**Which of the crystals that contain germanium reaches the wanted band gap**

Among 11 crystals that contain germanium, one with a band gap of 0.52 eV (tolerance 0.10 eV) is wanted. Candidates are calculated singly with LAK in VASP.

The table lists the mean nearest-neighbour distance of each candidate, taken from earlier calculations.

<table>
<tr><th>candidate</th><th>structure</th><th>mean nearest-neighbour distance (Å)</th></tr>
<tr><td>Mg2TiGeO6</td><td>R3</td><td>1.9176</td></tr>
<tr><td>Mg2Ge</td><td>antifluorite</td><td>2.7659</td></tr>
<tr><td>Si3Ge3SnC</td><td>Pmm2</td><td>2.2492</td></tr>
<tr><td>GeC</td><td>wurtzite</td><td>2.0013</td></tr>
<tr><td>GeSe2</td><td>I-42d</td><td>2.3953</td></tr>
<tr><td>CaCo2Ge2</td><td>I4/mmm</td><td>2.5005</td></tr>
<tr><td>CoRuSiGe</td><td>P4mm</td><td>2.3853</td></tr>
<tr><td>Si3Ge2Sn</td><td>P3m1</td><td>2.4559</td></tr>
<tr><td>GeSnSe4</td><td>Cmmm</td><td>2.5987</td></tr>
<tr><td>TiGeO3</td><td>cubic perovskite</td><td>2.1119</td></tr>
<tr><td>Ge4Sn3Pb</td><td>Amm2</td><td>2.7238</td></tr>
</table>

In earlier results for crystals that contain germanium, the band gap is mostly smaller where the mean nearest-neighbour distance is larger. The search relies on this within these crystals.

For TiGeO3, the first candidate, the calculated band gap is 2.44 eV.

Above the target, so the search turns to a larger mean nearest-neighbour distance. CaCo2Ge2, at 2.5005 Å, yields 0.00 eV.

The last two results, on a straight line, reach the target at a mean nearest-neighbour distance of about 2.4177 Å. We take GeSe2 (2.3953 Å), the nearest remaining, and get 2.21 eV.

Joining the last two results by a straight line gives a mean nearest-neighbour distance of about 2.4757 Å. Si3Ge2Sn, with 2.4559 Å, is nearest among those left and yields 0.50 eV.

This crystal meets the target of 0.52 eV within tolerance, so the search stops.